### Strain along [0001] under uniaxial stress as a control on the volume per atom of Cd6TeSe5 (R3)

For Cd6TeSe5 (R3), the question is which strain along [0001] under uniaxial stress yields a volume per atom of 28.71 Å³ within 0.02 Å³. Calculations with bond-order, carried out in LAMMPS 22 Jul 2025, provide the answer. Calculations are available only at the following settings: -2, -1, 0, +1 and +2 %.

The first run, at 0 %, gives 28.48 Å³.

The current value is too low, and the physics offers a clear guide here: stretching a crystal usually gives it more volume. Following this, the search turns to +1 %, where the value is 28.61 Å³.

Fitting a straight line to the last two results gives an estimate of about +1.8 %. The nearest available choice is +2 %, where the calculation returns 28.72 Å³.

The value falls within the tolerance, and the search stops here, having used three runs.